# Which strain along [1-100] under uniaxial stress brings GaInN2 (P3m1) to the wanted transverse strain?

We look for the strain along [1-100] under uniaxial stress at which the transverse strain of GaInN2 (P3m1) reaches -0.6 %, within 0.1 %, and answer this with PET-MAD-S 1.6 calculations in UPET 0.3.1. At present the workflow accepts just the settings -2.4, -1.2, +1.2 and +2.4 %.

The first run, at +1.2 %, gives -0.3 %. The last run leaves the value too high. It is known that a crystal that is stretched in one direction usually shrinks across it. Accordingly, the next run takes +2.4 %, giving -0.6 %. This is within the tolerance, so the search ends.